### Which of the crystals of space group P4/mmm reaches a given linear thermal expansion coefficient at 300 K

Using PET-OMAD-S in UPET, we work through 14 crystals of space group P4/mmm, one at a time, in search of a linear thermal expansion coefficient at 300 K of 11.37 ×10⁻⁶/K within 0.80 ×10⁻⁶/K. The table below collects the shear modulus of every candidate from earlier calculations.

```
candidate  shear modulus (GPa)
PdPt                        56
TiVC2                      171
TaNbNi2                     65
Ba2TeSe                     18
TaRh2Ir                    172
Ti2CN                      177
RbKBr2                       7
PdIr                       127
SrCaF4                      38
IrRu                       255
AlCuIr2                    100
NbIr                        93
SrAg                        17
WMo3                       100
```

Earlier results for crystals of space group P4/mmm show that those with a higher shear modulus mostly have a smaller linear thermal expansion coefficient at 300 K. This guides the choice of candidates.

1. We begin with TaRh2Ir, which gives 7.48 ×10⁻⁶/K.
2. The result is too low. A lower shear modulus points to PdIr, with 127 GPa, and the calculation gives 10.31 ×10⁻⁶/K.
3. The value falls short of the target, so we move to AlCuIr2, whose shear modulus of 100 GPa is lower. It gives 9.68 ×10⁻⁶/K.
4. The result for AlCuIr2 goes against the rule of thumb and away from the target, showing that the shear modulus does not settle the question alone. We continue with NbIr, whose shear modulus is lower at 93 GPa, because the last result is too low. This yields 8.53 ×10⁻⁶/K.
5. With NbIr, the search moves away from the target instead of toward it, so the shear modulus is not the only factor. Since the result is too low, the next candidate has a lower shear modulus. We choose TaNbNi2 (65 GPa) and obtain 11.14 ×10⁻⁶/K.

This crystal meets the target of 11.37 ×10⁻⁶/K, and the search stops.